**Determination of the pressure that gives Zn3HgS4 (Pm) a specified minimum optical phonon frequency**

The task is to determine the pressure at which the minimum optical phonon frequency of Zn3HgS4 (Pm) reaches 25.6 cm⁻¹, within 0.5 cm⁻¹. This is addressed by calculations with PBEsol in VASP. Calculations are available only at the following settings: 0, 1.5, 3, 4.5 and 6 GPa.

The search begins at 0 GPa, which gives 28.8 cm⁻¹.

The opening run was placed at the end of the range and returned a value above the target. This leaves candidate settings on one side only. The run at 1.5 GPa follows and yields 25.6 cm⁻¹. The result is close enough to the target, and the search stops after two runs.